# Finding a chosen minimum optical phonon frequency among crystals that contain zinc

Using UPET with PET-OMat-S+D3(BJ), candidates among 9 crystals that contain zinc are calculated one by one until one has a minimum optical phonon frequency of 84.75 cm⁻¹, within 3.00 cm⁻¹.

From previous calculations, the volume per atom of each candidate is listed below.

```
candidate,structure,volume per atom (Å³)
ZnGeN2,R3m,11.65
Zn4TeSe2S,P-42m,23.16
MgZn2Cd3S6,P3m1,22.71
MgZnCl4,P2/m,21.66
ZnGa4CdSe8,C2,24.66
ZnHg2Se3,I-4m2,27.07
Zn5Te3S2,R3m,24.61
Zn3CdSe2S2,P3m1,22.40
ZnHg4Se3S2,Imm2,26.50
```

For crystals that contain zinc, earlier results link a larger volume per atom with a lower minimum optical phonon frequency in most cases. Candidates are picked with this in mind.

1. Run 1 is MgZn2Cd3S6. Result: 27.49 cm⁻¹.
2. The result lies below the target. The next candidate therefore has a smaller volume per atom: ZnGeN2, at 11.65 Å³, which gives 120.49 cm⁻¹.
3. Since the value is too high, a crystal with a larger volume per atom is chosen next. This is MgZnCl4, with 21.66 Å³, and it gives 86.25 cm⁻¹.

MgZnCl4 meets the target with 86.25 cm⁻¹, after three runs.